Matching a wanted shear modulus within crystals that contain arsenic

Among 8 crystals that contain arsenic, we look for a shear modulus of 35 GPa within 3 GPa, calculating one candidate after another with PET-OMat-S in UPET. Earlier calculations already provide the mean nearest-neighbour distance for every candidate, listed here.

\begin{tabular}{lrr}
\hline
candidate & structure & mean nearest-neighbour distance (Å) \\
\hline
In6Sb5As & P-4m2 & 2.831 \\
Ga4As3 & R-3m & 2.645 \\
NaLi2As & Heusler & 2.786 \\
Sc2AlGa4InAs8 & Pm & 2.519 \\
GaBAsN & R3m & 1.809 \\
AlGa3SbAsP2 & Aem2 & 2.436 \\
BAs & zinc blende & 2.086 \\
YVAs4 & Pmn2\_1 & 2.651 \\
\hline
\end{tabular}

For crystals that contain arsenic, earlier results link a larger mean nearest-neighbour distance to a lower shear modulus in most cases. Candidates are picked with this in mind.

We begin with GaBAsN, which gives 93 GPa. The result exceeds the target. We move to a larger mean nearest-neighbour distance and take AlGa3SbAsP2 (2.436 Å), which yields 39 GPa. Linear estimate from the last two results: a mean nearest-neighbour distance of about 2.482 Å. The nearest remaining candidate, Sc2AlGa4InAs8 at 2.519 Å, gives 20 GPa. The search ends without a match. From the results so far and the rule that guided the search, the wanted crystal should have a mean nearest-neighbour distance between 2.436 Å and 2.519 Å, but none of the untried candidates lies in that range. The closest result was that of AlGa3SbAsP2, at 39 GPa.